Which biaxial strain in the (001) plane gives AlSb (zinc blende) a minimum direct gap of 1.309 eV, to within 0.007 eV? This is determined by calculations with PBE in Elk. The available settings are -3.6, -2.4, -1.2 and 0 %, and runs at any other setting are not possible.

The search begins at −3.6 %, which gives 1.393 eV. Too high at the extreme setting, so the next run moves inward. At −1.2 % the result is 1.308 eV.

This matches the target within tolerance. Two runs in total. By interpolation, the setting for exactly 1.309 eV is about −1.23 %.